I search 14 crystals of three elements for a minimum direct gap of 1.7 eV, allowing 0.2 eV. One candidate at a time, I compute the minimum direct gap with HSE06+D3(BJ)-ATM in the unnamed plane-wave code. The structures used here had already been relaxed with PBEsol.

For every candidate the mean atomic mass is known beforehand:

\begin{tabular}{lrr}
\hline
candidate & structure & mean atomic mass (u) \\
\hline
Cd5HgS6 & P3m1 & 80 \\
Zr2SnO6 & C2 & 44 \\
TiSiO4 & I4\_1md & 23 \\
Si4GeC5 & R3m & 25 \\
SiGeO4 & I4\_1md & 27 \\
SnC2O6 & C2 & 27 \\
LiBiO3 & R-3c & 53 \\
Al4SnO8 & C2/m & 27 \\
CuScO2 & R-3m & 35 \\
W2MoSi6 & C222 & 70 \\
Hf2SnO6 & C2 & 64 \\
In3Ag5O4 & Cm & 79 \\
KBiO2 & R-3m & 70 \\
MgSiO3 & R-3 & 20 \\
\hline
\end{tabular}

Earlier results for crystals of three elements show that those with a higher mean atomic mass mostly have a smaller minimum direct gap. I use this to choose the next candidate.

I begin with Al4SnO8 and get a minimum direct gap of 5.5 eV.

To bring the value down I need a higher mean atomic mass, so I calculate Hf2SnO6 (64 u) and find 5.3 eV.

The result is above the target. Next I try Cd5HgS6, whose mean atomic mass is higher (80 u), and obtain 1.7 eV.

The result is within the tolerance, so this is the crystal I wanted.